# Thickness of a film with (10-10) faces needed for a chosen minimum direct gap in AlN (wurtzite)

We look for the thickness of a film with (10-10) faces at which AlN (wurtzite) has a minimum direct gap of 3.856 eV, within 0.010 eV. The runs use HSE06+D3(BJ)-ATM in the unnamed code. The structures were relaxed beforehand with PBEsol. Calculations exist for 8.1, 10.8, 13.5 and 16.2 Å and for no other settings.

The first run, at 10.8 Å, gives 3.970 eV. The result is above the target. A single run cannot tell the direction, so the next one is at 16.2 Å. It gives 4.093 eV.

The value moved the wrong way, so we try 8.1 Å on the other side. The result is 3.851 eV. This lies within the tolerance of the target. The search took three runs.